For 10 crystals of space group P2/m, the question is which one reaches an effective hole mass of 1.345 mₑ within 0.030 mₑ. One candidate after another is calculated with PBE+D3(BJ), using the unnamed plane-wave code.

Earlier calculations give the band gap of each candidate, as listed below.

| candidate | band gap (eV) |
|---|---|
| TaSbF8 | 2.39 |
| PtSnS4 | 0.70 |
| ZrHfS4 | 0.71 |
| ZrPtSe2S2 | 0.37 |
| ZrPtS4 | 0.58 |
| HfPtSe2S2 | 0.46 |
| HfPtS4 | 0.67 |
| CaCdBr4 | 3.02 |
| Al2PBrCl2 | 1.93 |
| Bi4Se3S3 | 0.34 |

Among crystals of space group P2/m, a larger band gap has mostly gone with a larger effective hole mass in earlier results. The choice of candidate follows this.

1. For the first candidate, HfPtSe2S2, the effective hole mass comes out as 0.508 mₑ.
2. This is too low, so a crystal with a larger band gap comes next: TaSbF8, whose band gap is 2.39 eV. It gives 1.349 mₑ.

Since its value falls within the tolerance, this crystal is the one sought.